Which of 11 crystals that contain aluminium has a bulk modulus of 193.31 GPa, within 5.00 GPa? We calculate the bulk modulus for one candidate at a time, with PET-OMat-S in UPET.

The table below lists the formation energy of every candidate, taken from earlier calculations.

```
candidate           formation energy (eV/atom)
AlIn2SbP2 (I4mm)                       -0.0003
Sc5Al2InN8 (I-4m2)                     -1.3356
TiAlCoMo (Pmmm)                        -0.2655
AlGaIn4Sb6 (P3m1)                      -0.1066
Al4CoCu2Ir (P4mm)                      -0.4892
CrAlMo4N6 (R3)                         -0.4999
AlFeCu3Pd3 (P-4m2)                     -0.2478
AlN (zinc blende)                      -1.4466
AlInAs2 (P3m1)                         -0.3254
Al4Co3Ni (R3)                          -0.4670
Ti3AlCu2 (P4/mmm)                      -0.1809
```

Earlier results for crystals that contain aluminium show that those with a higher formation energy mostly have a lower bulk modulus. We use this to guide the choice.

1. First comes AlInAs2: 55.20 GPa.
2. This lies below the target. A crystal with a lower formation energy comes next, namely Sc5Al2InN8 (-1.3356 eV/atom), and the result is 144.63 GPa.
3. That is too low, so the next crystal should have a lower formation energy: AlN, with -1.4466 eV/atom. It gives 189.91 GPa.

That is close enough to the target of 193.31 GPa, so this crystal is the answer.